The aim is to find the share of Ti replaced by Nb at which the lattice parameter c of TiSi2 (Fddd) reaches 8.5066 Å, to within 0.0020 Å. Calculations with PBEsol in VASP 6.6.1 are used for this. No settings other than 0, 8.33, 12.5 and 25 % are available for calculation.

First run: 8.5177 Å at 12.5 %.

The value is too high. With only one run the direction is unknown, so a second run follows at 0 %, giving 8.4977 Å.

A straight line through the last two runs reaches the target at about 5.6 %. The nearest available setting is 8.33 %, which gives 8.5079 Å.

That is close enough to 8.5066 Å, and the search finishes here.

For reference, the runs are tabulated here in the sequence in which they were made.

```
share replaced (%)   c (Å)
12.5                8.5177
0                   8.4977
8.33                8.5079
```